### Determination of the biaxial strain in the (0001) plane at which GaIn3Se3S (P3m1) attains a specified mean nearest-neighbour distance

This entry determines, by calculations with PBE+D3(BJ) in the unnamed plane-wave code, the biaxial strain in the (0001) plane that brings the mean nearest-neighbour distance of GaIn3Se3S (P3m1) to 2.574 Å within 0.002 Å. Results can be obtained at -1.2, 0, +1.2 and +2.4 % and at no other setting.

At 0 %, the starting point, the result is 2.585 Å. The search has so far produced a value that is too high. Because stretching a crystal usually moves its atoms apart, it proceeds to −1.2 %, where the result is 2.574 Å. This falls within the tolerance of the target, so the search ends.